# Screening of crystals that contain lanthanum for a given maximum zone-centre phonon frequency without LO shift

We sought the crystal among 13 crystals that contain lanthanum whose maximum zone-centre phonon frequency without LO shift is 269.11 cm⁻¹, within 20.00 cm⁻¹. The maximum zone-centre phonon frequency without LO shift was calculated for one candidate at a time with PET-OMat-S in UPET. The mean atomic mass of each candidate is already known and is listed below.

```
candidate	structure	mean atomic mass (u)
LaScO3	P-6m2	46.4
LiLaNi	P-62m	68.2
La2AlBiO6	I4/m	61.0
La2ZnAu	P4/mmm	135.0
LaVMo2	P2/m	95.4
LaSi2	I4/mmm	65.0
LaRu3Sn2	P6/mmm	113.3
LaPd2Si	R-3m	95.0
LaZn2SnAs	P4/nmm	92.7
La2CrAlO6	R-3	45.3
La2VAlO6	P4/mmm	45.2
La2CuRuSb4	P-4m2	116.2
CaLa4HgSe8	I-4	102.0
```

For crystals that contain lanthanum, earlier results indicate that the maximum zone-centre phonon frequency without LO shift is mostly lower where the mean atomic mass is higher. The choice of candidates follows this trend.

The first candidate was La2ZnAu, with a maximum zone-centre phonon frequency without LO shift of 108.32 cm⁻¹. The value was too low. The next candidate, LaRu3Sn2, has a lower mean atomic mass of 113.3 u, and it gave 255.19 cm⁻¹. It is therefore the crystal that was looked for. The search required two runs.